Searching crystals of three elements for a chosen density

Goal: among 11 crystals of three elements, find one whose density is 6.8 g/cm³ within 0.4 g/cm³. Method: LDA calculations in SIESTA, one candidate after another.

For every candidate, the mean atomic mass is already known. It is listed in the table below.

| candidate | structure | mean atomic mass (u) |
|---|---|---|
| InAu3Se2 | Pmmm | 143.9 |
| Ti2TeSe3 | P3m1 | 76.7 |
| MgHgS2 | R3m | 72.3 |
| Fe2SeO | R-3m | 51.7 |
| ZnRh2O4 | spinel | 47.9 |
| GeSb2Se4 | R3m | 90.3 |
| AlRu2W | Heusler | 103.2 |
| LiPt2Sn | Heusler | 129.0 |
| TiVP2 | Imm2 | 40.2 |
| FeIr2Sn | Heusler | 139.7 |
| SiGeO4 | P6_3mc | 27.5 |

The choice is guided by earlier results for crystals of three elements. In these, the crystals with a higher mean atomic mass mostly also have a higher density. Candidate 1 is LiPt2Sn, with a calculated density of 14.0 g/cm³. Too high. Following the rule of thumb, we pick Fe2SeO, with a lower mean atomic mass of 51.7 u. The result is 7.1 g/cm³. This matches the target of 6.8 g/cm³ within the tolerance, so this crystal is the one we are looking for.